At which strain along [11-20] under uniaxial stress does the volume per atom of ZrTaN2 (P-6m2) come to 11.27 Å³, within 0.01 Å³? I answered this with PBE calculations in VASP 6.6.1. The settings are limited to -2.25, -1.5, -0.75 and 0 %, so any run has to use one of them.

I started at 0 %, which gave 11.36 Å³.

The value so far is too high. Since stretching a crystal usually gives it more volume, I moved to -1.5 %, which gave 11.27 Å³.

Since this lies within the tolerance, no further runs were needed. The search took two runs in total.